How I found the strain along [0001] under uniaxial stress for a chosen volume per atom in WMoTe2S2 (P-6m2)

I searched for the strain along [0001] under uniaxial stress at which the volume per atom of WMoTe2S2 (P-6m2) comes to 20.598 Å³, with a tolerance of 0.020 Å³, running PBE+D3(BJ) in VASP. The only settings I can do runs at are -1, -0.5, 0, +0.5 and +1 %.

I started at 0 % and got 20.420 Å³. At this point the value is too low. Since stretching a crystal usually gives it more volume, I moved to +1 %, which gave 20.604 Å³. That meets the target within the tolerance, after two runs.